Selecting from crystals of space group Pmm2 by their densities of states near the Fermi level

Calculations with PBE, carried out in GPAW 26.7.0 for one candidate after another, are used to find which of 11 crystals of space group Pmm2 has a density of states near the Fermi level of 0.667 states/eV per atom within 0.010 states/eV per atom. Relaxation of the crystal structures had been carried out with r2SCAN before the present calculations.

The following table gives the mean atomic mass, known already, for all candidates.

| candidate | mean atomic mass (u) |
|---|---|
| TiVSi2 | 38.7 |
| HfMoSi2 | 82.7 |
| WMoSiC | 80.0 |
| KInTeS | 78.4 |
| TaWSiC | 101.2 |
| Ag3Sb | 111.3 |
| ZrTaV2Si4 | 60.8 |
| Ti3NbSi2Ge2 | 54.7 |
| TiAl3 | 32.2 |
| TiMoSi2 | 50.0 |
| ZrMoSi2 | 60.8 |

Previous results for crystals of space group Pmm2 indicate that a higher mean atomic mass mostly comes with a lower density of states near the Fermi level. Candidates are chosen with this in mind.

The search starts with KInTeS. Its density of states near the Fermi level is 0.052 states/eV per atom. This is too low, so a crystal with a lower mean atomic mass comes next: TiAl3, with 32.2 u. It gives 0.665 states/eV per atom. This crystal is the one sought, and the search ends after two runs.